A maximum zone-centre phonon frequency without LO shift of 129.5 cm⁻¹, to within 9.0 cm⁻¹, is sought among 9 crystals that contain chlorine. One candidate at a time is calculated with r2SCAN+D3(BJ) in GPAW 26.7.0. The table below lists the candidates together with their volume per atom, as obtained in earlier calculations.

<table>
<tr><th>candidate</th><th>structure</th><th>volume per atom (Å³)</th></tr>
<tr><td>NaCl</td><td>rock salt</td><td>21.403</td></tr>
<tr><td>Hg2ICl</td><td>I4mm</td><td>31.754</td></tr>
<tr><td>AgCl</td><td>rock salt</td><td>20.830</td></tr>
<tr><td>MgCl2</td><td>CdI2 type</td><td>21.835</td></tr>
<tr><td>RbCl</td><td>rock salt</td><td>35.118</td></tr>
<tr><td>CdCl2</td><td>R-3m</td><td>24.550</td></tr>
<tr><td>Ca2H2BrCl</td><td>P4mm</td><td>17.662</td></tr>
<tr><td>CsCl</td><td>rock salt</td><td>41.794</td></tr>
<tr><td>HgCl</td><td>I4/mmm</td><td>27.134</td></tr>
</table>

For crystals that contain chlorine, a lower maximum zone-centre phonon frequency without LO shift has mostly been found together with a larger volume per atom in earlier results, and candidates are chosen on this basis. Starting with CsCl, the result is 107.2 cm⁻¹. Too low a value calls for a smaller volume per atom, and RbCl, with 35.118 Å³, is calculated next, yielding 126.4 cm⁻¹. This is the crystal that was sought, and the search ends after two runs.